Screening of crystals that contain cadmium for a target mean nearest-neighbour distance

Among 13 crystals that contain cadmium, the aim was to find one with a mean nearest-neighbour distance of 1.91 Å within 0.01 Å. The mean nearest-neighbour distance was calculated for one candidate at a time with LDA in SIESTA. The mean atomic mass was already known for every candidate and is listed below.

```json
[
  {"candidate": "Cd2HgSe3 (P3m1)", "mean atomic mass (u)": 110},
  {"candidate": "Cd6Se5S (P3m1)", "mean atomic mass (u)": 92},
  {"candidate": "Cd4TeSe2S (Cm)", "mean atomic mass (u)": 96},
  {"candidate": "CdPbTeS (R3m)", "mean atomic mass (u)": 120},
  {"candidate": "Cd2SnTeSe2 (P3m1)", "mean atomic mass (u)": 105},
  {"candidate": "CdAs2O6 (P-31m)", "mean atomic mass (u)": 40},
  {"candidate": "Cd5SeS4 (I-4m2)", "mean atomic mass (u)": 77},
  {"candidate": "CdHg2S3 (P3m1)", "mean atomic mass (u)": 102},
  {"candidate": "Cd2PI (R3m)", "mean atomic mass (u)": 96},
  {"candidate": "CdSnS2 (R-3m)", "mean atomic mass (u)": 74},
  {"candidate": "CdPbSeS (P6_3mc)", "mean atomic mass (u)": 108},
  {"candidate": "CdPbS2 (Pmmn)", "mean atomic mass (u)": 96},
  {"candidate": "MgCdHg3Te5 (Imm2)", "mean atomic mass (u)": 138}
]
```

Earlier results for crystals that contain cadmium had shown a tendency for those with a higher mean atomic mass to have a larger mean nearest-neighbour distance as well, and the search made use of this. The search began with CdPbTeS, which gave 2.85 Å. The next candidate, CdAs2O6, was chosen for its lower mean atomic mass of 40 u, because the previous value was too high. It gave 1.91 Å. At 1.91 Å, the value for CdAs2O6 satisfied the target.